At which share of As replaced by P does the lattice parameter c of Ga3SbAs2 (Imm2) come to 5.786 Å, within 0.008 Å? The following runs with PET-OMat-S in UPET 0.3.1 settle this. The workflow can run calculations only at 0, 25, 50, 75 and 100 %.

At 0 %, the first calculation gives 5.904 Å.

The first run used the setting at one end of the available range, and its result was too high. That leaves only the settings on one side, so the workflow moves on to 25 %, which gives 5.862 Å.

From a straight line through the last two points, the target should lie near 70 %. The nearest setting we can use is 75 %, and it gives 5.781 Å.

This meets the target within the tolerance, and the search is complete after three runs.

All runs described so far are summarized below, listed in the order they were performed.

| share replaced (%) | c (Å) |
|---|---|
| 0 | 5.904 |
| 25 | 5.862 |
| 75 | 5.781 |